The aim of this part of the work was to locate the biaxial strain in the (001) plane for which the Fermi velocity of ZnSe (rock salt) equals 4.961 ×10⁵ m/s within a tolerance of 0.010 ×10⁵ m/s. The calculations were carried out with LDA in CP2K 2026.2. Since runs are possible only at 0, +1, +2 and +3 %, the answer is restricted to these values.

At +1 %, the initial run gives 5.114 ×10⁵ m/s. With the value above the target and only one run available, we probed the dependence with a calculation at +3 %, which gives 4.961 ×10⁵ m/s. This is close enough to the target of 4.961 ×10⁵ m/s to fall within the tolerance, which ended the search.